For Ga4P3N (P-4m2), we search for the shear strain between [100] and [001] that brings the band gap to 1.79 eV, accepting any result within 0.01 eV. All runs use PBE0@PBE in GPAW. The structures were not relaxed with the method used for these calculations. They come from an earlier relaxation with PBE. Runs are available at 0, +2.25, +4.5 and +6.75 % and at no other settings.

Starting at 0 %, we get a result of 1.92 eV. With the first run at a limit of the range and its value too high, the remaining choices all lie on one side. The run at +4.5 % yields 1.86 eV.

The last step did not go far enough, although its direction was right. A run further along, at +6.75 %, yields 1.79 eV. The result is close enough to the target of 1.79 eV, and no further runs are needed.